We determine the share of Te replaced by Se at which the density of AgInTe2 (I-42d) reaches 5.92 g/cm³ within 0.01 g/cm³, using PBEsol calculations in VASP 6.6.1. Calculations are available only at the following settings: 0, 25, 50, 75 and 100 %.

At 0 %, the initial calculation yields 6.01 g/cm³. An extreme setting was tried first. Its result was too high, which leaves only the settings on one side of it. Of these, 25 % is run next and gives 5.98 g/cm³. The linear estimate is 75 %. The nearest setting, 75 %, is calculated next and gives 5.87 g/cm³. From a straight line through the last two runs, the target lies at about 52 %. The run at 50 %, the closest available setting, gives 5.93 g/cm³. As this is within tolerance of the target value, no further runs are needed.